The goal: among 12 crystals that contain gallium, find a band gap of 1.433 eV. Within 0.060 eV is fine. The band gap comes from OFR2, run in VASP 6.6.1, candidate by candidate. We already know the mean nearest-neighbour distance of each candidate from earlier calculations. Here they are.

```
candidate           mean nearest-neighbour distance (Å)
GaSb (rock salt)                                  2.844
GaInP2 (P3m1)                                     2.403
GaAs (rock salt)                                  2.647
Sr3GaO (Pm-3m)                                    2.754
GaP (wurtzite)                                    2.349
GaInN2 (Pmc2_1)                                   2.000
AlGaAu2S4 (I-4)                                   2.325
Na2AlGaS4 (I-4)                                   2.379
GaCd2AgSe4 (I-42m)                                2.495
HfZn3Ga3 (R-3m)                                   2.734
AgGaS2 (P3m1)                                     2.431
GaCdAsSe (R3m)                                    2.487
```

Earlier results on crystals that contain gallium tell us something. Mean nearest-neighbour distances and band gaps mostly move in opposite directions there. A larger mean nearest-neighbour distance points to a smaller band gap. That guides the search. Let's begin with Na2AlGaS4. We get 3.335 eV. The value is too high, so we move to a larger mean nearest-neighbour distance. We take GaSb (2.844 Å) and get 0.000 eV. The straight line through the last two results hits the target near 2.644 Å in mean nearest-neighbour distance. Of the crystals left, GaAs is nearest, with 2.647 Å. It comes out at 0.000 eV. Too low. So next we want a smaller mean nearest-neighbour distance. That's GaInP2, at 2.403 Å. It gives 0.782 eV. Here is where the search stands after four runs. Going by the results and the rule that guided us, the crystal we want should have a mean nearest-neighbour distance between 2.379 Å and 2.403 Å. No candidate left to try sits in that window. The closest result was for GaInP2, with 0.782 eV.